# Band gap of BN (P6_3/mmc) as a function of isotropic strain

Which isotropic strain brings the band gap of BN (P6_3/mmc) to 4.17 eV? We accept results within 0.01 eV. Each run is done with the unnamed plane-wave code at the PBEsol level. The list of possible settings is fixed: -3, -2.4, -1.8, -1.2, -0.6 and 0 %. Runs at other settings are not possible.

We start at 0 %. The result is 4.08 eV. The opening run used one end of the settings. Its value is below what we want. Only the settings on one side can help now. With -1.8 %, the result is 4.13 eV. A linear estimate from the last two points puts the target near -3.24 %. We run -3 %, the closest setting. It gives 4.16 eV. That is close enough to 4.17 eV. We stop after three runs.